Which of 8 films with (0001) faces has an electron affinity of 4.19 eV, within 0.10 eV? The electron affinity is calculated for one candidate at a time, with LDA in GPAW. The following table gives the mean nearest-neighbour distance of the candidates, as obtained in earlier calculations.

| candidate | crystal structure | film | mean nearest-neighbour distance (Å) |
|---|---|---|---|
| In2S3(0001) | R-3c | 5.8 Å | 2.4279 |
| Te(0001) | P3_121 | 11.9 Å | 3.0222 |
| GeO2(0001) | P3_121 | 5.6 Å | 1.7115 |
| GeS2(0001) | P3_221 | 9.2 Å | 2.1666 |
| Na3Bi(0001) | P6_3/mmc | 9.6 Å | 3.0734 |
| Bi(0001) | R-3m | 3.8 Å | 3.0469 |
| LuOF(0001) | R-3m | 6.2 Å | 2.2055 |
| Ge3N4(0001) | P6_3/m | 7.7 Å | 1.7964 |

In earlier results for films with (0001) faces, the mean nearest-neighbour distance and the electron affinity mostly move in opposite directions: a larger mean nearest-neighbour distance goes with a smaller electron affinity. This is used to select the next candidate.

The calculation for LuOF(0001), the first candidate, yields 2.34 eV. Too low. We move to a smaller mean nearest-neighbour distance and take GeO2(0001), whose mean nearest-neighbour distance is 1.7115 Å. The result is 6.27 eV. Since the value lies above the target, GeS2(0001) follows, with its larger mean nearest-neighbour distance of 2.1666 Å. It yields 5.44 eV. The rule guiding the search and the values computed so far both point to a mean nearest-neighbour distance from 2.1666 Å to 2.2055 Å. Every candidate not yet tried lies outside this interval. The search therefore ends after three runs, with GeS2(0001) closest at 5.44 eV.